Among 10 crystals of space group P3m1, I looked for one with a shear modulus of 38.6 GPa, within 0.7 GPa, calculating one at a time with PBE+D3(BJ) in the unnamed plane-wave code. For each candidate, the mean nearest-neighbour distance is known from previous calculations:

\begin{tabular}{lr}
\hline
candidate & mean nearest-neighbour distance (Å) \\
\hline
Zr2Se3S & 2.6411 \\
Zr2SeS3 & 2.5771 \\
HfTaSeS3 & 2.5232 \\
TaWSeS3 & 2.4573 \\
HfSeS & 2.5830 \\
ReMoSe2S2 & 2.4372 \\
Zr3HfP4I4 & 2.6834 \\
ZrSnSe2S2 & 2.6181 \\
ReSeS & 2.4502 \\
AlGa3Te2Se2 & 2.5171 \\
\hline
\end{tabular}

For crystals of space group P3m1, previous results suggest that the mean nearest-neighbour distance and the shear modulus mostly move in opposite directions. Candidates with a larger mean nearest-neighbour distance should therefore have a lower shear modulus, and I chose on that basis.

1. Starting with ZrSnSe2S2, I got a shear modulus of 21.5 GPa.
2. Since the result was too low, I moved to a crystal with a smaller mean nearest-neighbour distance, ReSeS (2.4502 Å), and got 35.0 GPa.
3. With the result too low, ReMoSe2S2 came next because of its smaller mean nearest-neighbour distance (2.4372 Å). It gave 38.8 GPa.

That puts it within the tolerance, so I stopped the search with this crystal.